## Selecting among crystals of space group R3 that contain oxygen by Young's modulus

Using MACE-MPA-0 in MACE 0.3.16, we calculate the Young's modulus of 10 crystals of space group R3 that contain oxygen one by one until we find a value within 4.0 GPa of 48.5 GPa. For each candidate we already have the volume per atom from previous calculations, as listed here:

| candidate | volume per atom (Å³) |
|---|---|
| LuAl6GaO12 | 9.438 |
| LaRuBi2O6 | 15.358 |
| ZnCdGePbO6 | 12.324 |
| ScFeBi2O6 | 13.671 |
| ScRu2BiO6 | 12.326 |
| Ni2PtTeO6 | 11.822 |
| Sc3InO6 | 12.311 |
| MgZr2ZnO6 | 12.084 |
| YTiAl2O6 | 10.430 |
| SrHfFe2O6 | 12.291 |

Earlier results for crystals of space group R3 that contain oxygen show that those with a larger volume per atom mostly have a lower Young's modulus. We use this to guide the choice of the next candidate.

1. The calculation for Sc3InO6, our first candidate, returns 198.4 GPa.
2. Too high. We move to a crystal with a larger volume per atom, namely LaRuBi2O6 (15.358 Å³), which gives 48.1 GPa.

That meets the requirement, and this crystal is the one the search was after. The search took two runs.